Goal: a mean nearest-neighbour distance of 1.9496 Å, within 0.0100 Å, among 10 crystals that contain oxygen. The mean nearest-neighbour distance comes from SevenNet-0 calculations in SevenNet 0.13.0, one candidate at a time.

For all candidates the mean atomic mass is known in advance:

| candidate | structure | mean atomic mass (u) |
|---|---|---|
| SnSiO4 | P-42_1m | 35.13 |
| Zr2HfSiO8 | Amm2 | 43.08 |
| Ba4ZrHfNb2O12 | P4/mmm | 59.84 |
| Ca2HfRuO6 | C2/m | 45.57 |
| KNaNb2O6 | R3 | 34.39 |
| YAgSeO | R3m | 72.94 |
| BaSn2PbO6 | I-42m | 67.79 |
| CaSiO3 | cubic perovskite | 23.23 |
| Zr3GeO8 | R-3m | 39.52 |
| BaSr3In4O10 | P1 | 56.64 |

Among crystals that contain oxygen, the mean atomic mass and the mean nearest-neighbour distance have mostly risen together in earlier results: where the mean atomic mass is higher, the mean nearest-neighbour distance is usually larger. The search uses this as a guide. First candidate: Zr3GeO8, with a mean nearest-neighbour distance of 2.1332 Å. Too high, so I pick KNaNb2O6, whose mean atomic mass is lower at 34.39 u. Its result is 2.0441 Å. A linear estimate from the last two results gives a mean atomic mass of about 28.95 u. The closest remaining candidate is CaSiO3 (23.23 u). Its result is 1.9518 Å. At 1.9518 Å, CaSiO3 satisfies the target of 1.9496 Å. In total, three runs were made.